The question is which thickness of a film with (110) faces gives NiH (rock salt) a density of states near the Fermi level of 0.531 states/eV per atom, to within 0.020 states/eV per atom, and it is answered by PBEsol calculations in Quantum ESPRESSO 7.5. Here the available settings are 3.9, 6.5, 9.1 and 11.7 Å, and results exist for no others.

We begin at 9.1 Å and obtain 0.613 states/eV per atom. This is too high, and with a single run it is not clear which way to go, so a second run is made at 11.7 Å. It gives 0.537 states/eV per atom. This is within the tolerance, so the search ends here after two runs.